Problem: at which strain along [0001] under uniaxial stress does the volume per atom of ZrTe (WC type) reach 24.32 Å³, within 0.01 Å³? Calculations with r2SCAN in the unnamed code answer this. Runs can be carried out at -2.4, -1.2, 0, +1.2 and +2.4 % and at no other setting.

First run: −2.4 %, result 24.15 Å³.

The value so far is too low. Since stretching a crystal usually gives it more volume, the next run uses 0 %. It gives 24.27 Å³.

The linear estimate from the last two runs is about +1.0 %. The next run is at the nearest setting, +1.2 %, and gives 24.32 Å³.

This meets the target: at +1.2 %, the value is 24.32 Å³. The search took three runs.